Finding the biaxial strain in the (0001) plane that gives SrPtTeO6 (P312) a chosen electronic permittivity

We want the biaxial strain in the (0001) plane at which SrPtTeO6 (P312) has an electronic permittivity of 3.991, within 0.008. To find it, runs are made with r2SCAN in the unnamed code. A run may be requested at -4.5, -3, -1.5 and 0 %, but not at any other setting.

A first calculation at 0 % yields 4.059. With the first setting already at the limit of the range and its result too high, every remaining candidate lies on one side. Next in line is -1.5 %, with a result of 3.986. Since this is close enough to 3.991, the search ends at this point.